Calculations with PET-MAD-S 1.6 in UPET were used to find at which biaxial strain in the (11-20) plane the mean nearest-neighbour distance of GaInAs2 (P3m1) came to 2.494 Å, within 0.001 Å. The calculations could be set up only at the following settings: -0.75, 0, +0.75 and +1.5 %.

The first calculation was done at 0 % and gave 2.506 Å. The value so far was too high. Since stretching a crystal usually moves its atoms apart, the next run used −0.75 %, which gave 2.494 Å. The result matched the target of 2.494 Å within the tolerance, and no further runs were made.